# Target work function for Al4Co3Ru (P4/mmm): search over thickness of a film with (110) faces

For Al4Co3Ru (P4/mmm), the thickness of a film with (110) faces giving a work function of 4.807 eV within 0.006 eV is located by calculations with PBEsol in GPAW. Calculations are available only at the following settings: 4.1, 6.1, 8.1 and 10.1 Å.

A first calculation at 6.1 Å gives 4.901 eV. The result exceeds the target. To establish the direction, a second run is made at 4.1 Å. It gives 4.804 eV. This meets the target within the tolerance. In total, two runs were needed.